For ZrCu (CsCl type), the strain along [110] under uniaxial stress is adjusted until the uniaxial stress comes to -1.18 GPa, within 0.20 GPa. The uniaxial stress is calculated with EAM in LAMMPS. Runs are available only at -1, -0.5, +0.5 and +1 %.

At -1 %, the first run gives -1.71 GPa. So far the result is too low. Because more stretching needs more tensile stress, the search moved to +0.5 %. That run gave 0.81 GPa. A linear estimate from the last two runs puts the target near -0.68 %. The closest setting is -0.5 %, which gives -0.85 GPa. No available setting reaches -1.18 GPa within the tolerance. The bracketing neighbours are -1 % and -0.5 %. The closest result is -0.85 GPa, from -0.5 %. A straight line through both results crosses the target at roughly -0.69 %.